Determination of the strain along [100] under uniaxial stress at which YAlGa2N4 (Pm) attains a specified minimum direct gap

The aim is a minimum direct gap of 1.843 eV (tolerance 0.010 eV) for YAlGa2N4 (Pm), to be reached by adjusting the strain along [100] under uniaxial stress. All runs are carried out with VASP at the revTPSS level. Prior to these calculations, all structures were relaxed using PBEsol. Only the settings -1.6, -0.8, 0, +0.8 and +1.6 % can be used for runs.

A first calculation is made at 0 %, with the result 1.786 eV.

As the result is too low and a single run does not indicate the direction, a second calculation is performed at -1.6 %, yielding 1.667 eV.

The last two runs, joined by a straight line, put the target at roughly +0.77 %. The run is made at +0.8 %, the nearest available setting, and gives 1.840 eV.

With this result inside the tolerance, the search is complete after three runs.